The aim was to find the biaxial strain in the (11-20) plane that brings the band gap of GaInN2 (P3m1) to 1.94 eV, within 0.02 eV. The calculations used PBE0 in PySCF. Structural relaxation was carried out earlier with a separate method, PBE. Runs can be performed at -3, -1.5, 0 and +1.5 %, and at no other setting.

The starting point was +1.5 %, which gave 1.63 eV. At the end of the range, the first run fell short of the target. This leaves only settings on one side as candidates. We therefore turn to 0 %. It gives 1.83 eV. The last two runs define a straight line that meets the target at roughly -0.8 %. The nearest setting we could use was -1.5 %, and it gave 1.90 eV. A linear estimate from the last two runs places the target near -2.4 %. We used the nearest available setting, -3 %, and obtained 1.95 eV. This lies within the tolerance of the target value. No further runs are needed.

The runs described in this section are listed below in the order of execution.

| strain (%) | band gap (eV) |
|---|---|
| 1.5 | 1.63 |
| 0 | 1.83 |
| -1.5 | 1.90 |
| -3 | 1.95 |